# Screening of crystals of three elements for a target minimum direct gap

The question addressed was which of 12 crystals of three elements attains a minimum direct gap of 6.55 eV, within 0.30 eV. The minimum direct gap was calculated successively for single candidates, using r2SCAN+rVV10+SOC with the unnamed code. The formation energy of each candidate is known from earlier calculations and is listed below.

| candidate | structure | formation energy (eV/atom) |
|---|---|---|
| ZnPbS2 | P-6m2 | −0.556 |
| Ga3InS4 | P3m1 | −0.787 |
| Zn3Te2Se | I-4m2 | −0.602 |
| CaTiF6 | Fm-3m | −3.926 |
| Cd2TeSe | R3m | −0.593 |
| CaZrF6 | Fm-3m | −4.116 |
| CaSiF6 | Fm-3m | −3.788 |
| ScInS2 | P6_3/mmc | −1.585 |
| Cd3Te2Se | I-4m2 | −0.565 |
| CaSnF6 | Fm-3m | −3.332 |
| Cd2TeSe | P-4m2 | −0.598 |
| CaHfF6 | Fm-3m | −4.137 |

In earlier results for crystals of three elements, candidates with a higher formation energy mostly showed a smaller minimum direct gap. The search is directed accordingly.

For CaSiF6, calculated first, the result was 8.20 eV. The value exceeds the target. Accordingly, CaSnF6, whose formation energy is higher at −3.332 eV/atom, was calculated next and yielded 6.64 eV. The target of 6.55 eV is met by CaSnF6, with 6.64 eV. The search required two runs.